# Volume per atom as a selection criterion for crystals of two elements

The task is to find, among 12 crystals of two elements, one with a volume per atom of 14.12 Å³ ± 1.00 Å³. The candidates are calculated one after another with r2SCAN in VASP. The mean atomic mass of each candidate is known beforehand. The values are:

```
candidate    structure  mean atomic mass (u)
B6As              R-3m                 19.97
Ti3H2            P-3m1                 29.12
CaO        zinc blende                 28.04
SnTe2           rutile                124.64
Ti3C2            P-6m2                 33.52
BaH4              C2/m                 28.27
AlPt             P2_13                111.03
WCl6               R-3                 56.65
AgI2             P-4m2                120.56
ZrSb2         fluorite                111.58
BBi           wurtzite                109.89
HBr             I4/mmm                 40.46
```

For crystals of two elements, earlier results indicate that a higher mean atomic mass mostly goes with a larger volume per atom. The search uses this relation. The calculation for Ti3H2, the first candidate, gives a volume per atom of 10.79 Å³. The last value is too low. Choosing a higher mean atomic mass leads to HBr, with a mean atomic mass of 40.46 u, which gives 24.10 Å³. Joining the last two results by a straight line gives a mean atomic mass of about 31.96 u for the target. Among those left, Ti3C2 is closest, at 33.52 u, and it gives 13.51 Å³. This crystal is the one sought, and the search ends.